Task: find the biaxial strain in the (001) plane at which the density of VCr2As2I2 (C2/m) reaches 5.760 g/cm³, within 0.020 g/cm³. Calculations with SevenNet-0 in SevenNet 0.13.0 answer this. Runs are possible only at -2, -1, 0, +1 and +2 %.

Starting at 0 % yields 5.720 g/cm³.

Because stretching a crystal usually lowers its density, a value that is too low calls for a move toward -1 %. There the result is 5.797 g/cm³. With -1 % and 0 % adjacent and the target of 5.760 g/cm³ between their results, the search can go no further. Each misses the tolerance. The closer one is -1 %, giving 5.797 g/cm³. A line through both results meets the target at about -0.5 %.